**Adjusting pressure to bring LaYAl2O6 (I-42m) to a target lattice parameter a**

Target for LaYAl2O6 (I-42m): a lattice parameter a of 5.1353 Å, within 0.0060 Å. I vary the pressure and calculate each setting with PBEsol in GPAW. Runs are possible at 0, 4, 8, 12 and 16 GPa only, so I have to work with those points.

Run 1, at 0 GPa, gives 5.2667 Å.
The last result is too high, and pressure usually shortens the lattice parameters. I therefore chose 4 GPa as the next setting. Result: 5.2304 Å.
Taking the last two points as a straight line puts the target at roughly 14.5 GPa, so I go to 16 GPa, the nearest setting. It gives 5.1392 Å.
Close enough to 5.1353 Å. I stop the search after three runs.